Crystals that contain indium: selection of a candidate by Fermi velocity

Among 11 crystals that contain indium, one with a Fermi velocity within 0.300 ×10⁵ m/s of 12.246 ×10⁵ m/s is sought. Calculations are performed with PBE+D3(BJ) in CP2K for a single candidate at a time. Known values of the mean atomic mass are listed for each candidate in the table below.

```
candidate     structure  mean atomic mass (u)
In2Au      antifluorite                 142.2
In2Cu         CdI2 type                  97.7
ZnInAs     half-Heusler                  85.0
InSn          NiAs type                 116.8
InBSb2             P3m1                  92.3
InTe          rock salt                 121.2
In2Se            I4/mmm                 102.9
InHg2            I4/mmm                 172.0
InAgAu2           F-43m                 154.2
InAuSb2            P3m1                 138.8
InCd3              Immm                 113.0
```

Since earlier results for crystals that contain indium show a higher Fermi velocity mostly where the mean atomic mass is higher, the candidates are chosen with this in view.

The search begins with In2Cu, which gives 11.060 ×10⁵ m/s.

The value is below the target. A higher mean atomic mass is therefore sought, and InCd3 (113.0 u) is calculated next, giving 12.038 ×10⁵ m/s.

The search among the crystals is therefore complete, with this crystal meeting the target of 12.246 ×10⁵ m/s.